Among 15 films that contain tin, a crystal with a surface energy of 0.96 J/m², within 0.05 J/m², was sought by calculating the surface energy of one candidate after another with MACE-MPA-0 in MACE 0.3.16.

Values of the mean nearest-neighbour distance from earlier calculations are available for all candidates and are given in the table.

```
candidate           crystal structure    film  mean nearest-neighbour distance (Å)
SnPb4Te2Se3(11-20)                R3m   6.7 Å                                2.873
PtSn(11-20)                 NiAs type   6.2 Å                                2.713
SnPb2Te2Se(11-20)               P-3m1   8.9 Å                                2.949
Ni3Sn(100)                       Pmmn   4.2 Å                                2.528
PbSnS2(110)                    Pmc2_1   5.9 Å                                2.640
Cd2Ni3Sn2(001)                   C2/m   9.8 Å                                2.572
CuAg2Sn(100)                   Pmn2_1   9.2 Å                                2.815
Cs2SnI4Br2(110)                  Imm2   6.9 Å                                3.035
SnS2(110)                       I-42d  15.2 Å                                2.387
AlAuSn2(11-20)                  P-3m1   9.0 Å                                2.769
Si2GeSnC2(11-20)                 P3m1   5.3 Å                                1.959
Sr2TiSnO6(100)                   I4/m   5.7 Å                                2.023
SnAs(001)                   rock salt  17.1 Å                                2.818
GeSnO4(001)                      P2/c   7.6 Å                                1.908
Li5Sn2(0001)                     R-3m   6.6 Å                                2.739
```

Earlier results for films that contain tin show that those with a larger mean nearest-neighbour distance mostly have a lower surface energy, and this trend guided the choice.

A calculation for SnS2(110), the first candidate, yields 0.42 J/m². Since the value falls short of the target, the next candidate is GeSnO4(001), whose mean nearest-neighbour distance is smaller at 1.908 Å. Its result is 1.37 J/m². A linear estimate from the two latest results places the target near a mean nearest-neighbour distance of 2.115 Å. The nearest remaining crystal is Sr2TiSnO6(100) (2.023 Å), which yields 0.88 J/m². From the last two results, a linear estimate points to a mean nearest-neighbour distance of about 2.004 Å. Among the crystals not yet calculated, Si2GeSnC2(11-20) lies nearest, at 1.959 Å, and gives 0.93 J/m². Its result meets the target of 0.96 J/m² within the tolerance, which identifies it as the crystal sought.